To find the biaxial strain in its plane at which SbAsTe2S (single layer) has a mean nearest-neighbour distance of 2.851 Å (within 0.002 Å), I ran PBE calculations in VASP. Calculations can only be done at -2, -1, 0, +1 and +2 %.

At 0 %, the first calculation gives 2.862 Å.

So far the value is too high. The next setting follows from the fact that stretching a crystal usually moves its atoms apart, which points to -1 %. Its result is 2.851 Å. That is within the tolerance, so the search stops here.